# Search over share of As replaced by N for a target volume per atom in Ga3In2As5 (C2)

Calculations with PET-MAD-S 1.6 in UPET were used to determine at which share of As replaced by N the volume per atom of Ga3In2As5 (C2) comes to 12.8 Å³, within 0.6 Å³. Runs are available at 0, 40, 60, 80 and 100 % and at no other settings, which means the setting in question can only be one of these.

At 40 %, the first value obtained is 19.3 Å³. As the result is too high and the direction of change is not yet known, the next run is placed at 60 %, which yields 17.0 Å³. A straight line through the last two runs reaches the target at about 97 %, so the nearest available setting, 100 %, is taken next and gives 12.9 Å³. This satisfies the tolerance, and the search is complete.